Which of the crystals that contain lanthanum has the wanted formation energy

I search 15 crystals that contain lanthanum for a formation energy of −1.080 eV/atom, within 0.100 eV/atom. Each candidate gets its own PBEsol calculation in VASP. Here is the volume per atom for each candidate, as known from earlier calculations.

```json
[
  {"candidate": "LaYMgO4", "structure": "Aem2", "volume per atom (Å³)": 12.84},
  {"candidate": "LaAlO3", "structure": "Imma", "volume per atom (Å³)": 10.79},
  {"candidate": "LaMnPS", "structure": "P4/nmm", "volume per atom (Å³)": 17.94},
  {"candidate": "SrLaSn8", "structure": "Amm2", "volume per atom (Å³)": 27.39},
  {"candidate": "La3Hg", "structure": "P6_3/mmc", "volume per atom (Å³)": 29.76},
  {"candidate": "Ba2LaTaO6", "structure": "P4/mmm", "volume per atom (Å³)": 16.36},
  {"candidate": "LaLuSc2O6", "structure": "P4/mmm", "volume per atom (Å³)": 12.75},
  {"candidate": "La2HfPbO6", "structure": "R-3", "volume per atom (Å³)": 15.89},
  {"candidate": "La4LuSc3Si4", "structure": "C2/m", "volume per atom (Å³)": 24.71},
  {"candidate": "LaAl2Ge2", "structure": "P-3m1", "volume per atom (Å³)": 22.00},
  {"candidate": "La2ScGaO6", "structure": "Fm-3m", "volume per atom (Å³)": 12.26},
  {"candidate": "LaIn2BiO6", "structure": "R32", "volume per atom (Å³)": 13.88},
  {"candidate": "CaLaNi2C6", "structure": "Fm-3m", "volume per atom (Å³)": 11.55},
  {"candidate": "LaTiO3", "structure": "Pnma", "volume per atom (Å³)": 12.04},
  {"candidate": "La3Pt3As4", "structure": "I-43d", "volume per atom (Å³)": 21.82}
]
```

Among crystals that contain lanthanum, a larger volume per atom mostly goes with a higher formation energy, according to earlier results. That guides which candidate I try.

1. My first calculation is for LaAl2Ge2 and gives −0.497 eV/atom.
2. Too high, so I move to a smaller volume per atom. LaMnPS has 17.94 Å³ and comes out at −1.131 eV/atom.

This meets the target −1.080 eV/atom within the tolerance, and the search ends with this crystal.